# Finding a crystal with a chosen refractive index among crystals that contain sulfur

Which of 13 crystals that contain sulfur has a refractive index of 2.22, within 0.02? To answer this, candidates are calculated one after another with PBE in Quantum ESPRESSO 7.5. Earlier calculations provide the band gap of each candidate, as listed below.

| candidate | band gap (eV) |
|---|---|
| Be2SeS (P-4m2) | 2.5 |
| Mg2Zn2SeS3 (P3m1) | 1.8 |
| Li4SeS (R-3m) | 3.0 |
| Y2Te2S (P-6m2) | 0.8 |
| ZnS (zinc blende) | 2.0 |
| Mg4Se3S (Pm-3m) | 1.9 |
| SiS2 (I-42d) | 3.3 |
| Mg2ZnCdS4 (I-42m) | 2.3 |
| MgS (zinc blende) | 3.4 |
| Li5CuSO2 (P4/mmm) | 2.4 |
| ZnBeS2 (P-4m2) | 3.2 |
| Li2S (antifluorite) | 3.4 |
| K2S (antifluorite) | 2.3 |

Among crystals that contain sulfur, a larger band gap has mostly come with a lower refractive index in earlier results. The search used this to decide which candidate to try.

1. ZnS is calculated first, with a result of 2.45.
2. Since the value is too high, the next candidate is Li5CuSO2, with a larger band gap of 2.4 eV. Its result is 1.99.
3. The result is below the target, so we choose a crystal with a smaller band gap, namely Mg2ZnCdS4 (2.3 eV). It gives 2.23.

The result matches the target of 2.22 within the tolerance, so this crystal is the one sought.